Finding the strain along [001] under uniaxial stress that gives ZnTe (zinc blende) a chosen volume per atom

This section looks for the strain along [001] under uniaxial stress at which the volume per atom of ZnTe (zinc blende) comes to 28.10 Å³ (to within 0.01 Å³). The calculations use PET-OMAD-S in UPET. The choice of settings is limited to -1.6, -0.8, 0, +0.8 and +1.6 %, and no further values can be calculated.

At 0 %, the starting point, the result is 28.01 Å³. The value so far is too low. Since stretching a crystal usually gives it more volume, the next setting to try is +0.8 %, which gives 28.08 Å³.

The last step helped but did not reach the target. The next run, further along at +1.6 %, gives 28.14 Å³. The target of 28.10 Å³ lies between the results for +0.8 % and +1.6 %, which are neighbouring settings, yet neither result falls within the tolerance. The closer of the two is +0.8 %, with 28.08 Å³. A straight line between the two results reaches the target at about +1.07 %.